Here we search 10 crystals of space group Immm for a longitudinal speed of sound of 6.70 km/s, allowing 0.08 km/s either way. Every calculation is a MACE-MPA-0 run in MACE 0.3.16, made for one candidate before moving on.

The table below gives the volume per atom of each candidate, taken from earlier calculations.

| candidate | volume per atom (Å³) |
|---|---|
| Y2TaNbO8 | 13.7 |
| Ir3RuO8 | 11.1 |
| NbCr2N3 | 9.5 |
| LuIn2N3 | 13.0 |
| TaNbAl2O8 | 10.7 |
| CaS2 | 23.7 |
| MnFeNi5Pt | 12.0 |
| TaNb2C3 | 11.4 |
| Ta3NbAl4O16 | 10.6 |
| HfGeSn2O8 | 11.9 |

For crystals of space group Immm, earlier results indicate that the longitudinal speed of sound is mostly lower where the volume per atom is larger. We let this steer the search.

Take CaS2 first. Its calculated longitudinal speed of sound is 5.28 km/s.

That is too low, so we turn to a crystal with a smaller volume per atom: Y2TaNbO8, whose volume per atom is 13.7 Å³. It gives 6.69 km/s.

So this is the crystal we were seeking, and no further candidates need be examined.